The question is at which biaxial strain in the (001) plane the in-plane stress of AlGaIn2P4 (P-4m2) reaches −1.1 GPa, within 0.1 GPa. I answered it with PBEsol calculations in VASP. Only -1, -0.5, +0.5 and +1 % are available as settings for the runs.

The first run, at +1 %, gives 1.0 GPa. So far the value is too high. The next setting follows from the fact that more stretching needs more tensile stress, which points to −0.5 %. Its result is −0.5 GPa. A linear estimate from the last two points puts the target near −1.10 %. The closest setting that can be run is −1 %, and it gives −1.1 GPa. That result is within the tolerance of the target, which ends the search.

For reference, this is the full list of runs, in the sequence they were carried out:

```
strain (%)  in-plane stress (GPa)
1                             1.0
−0.5                         −0.5
−1                           −1.1
```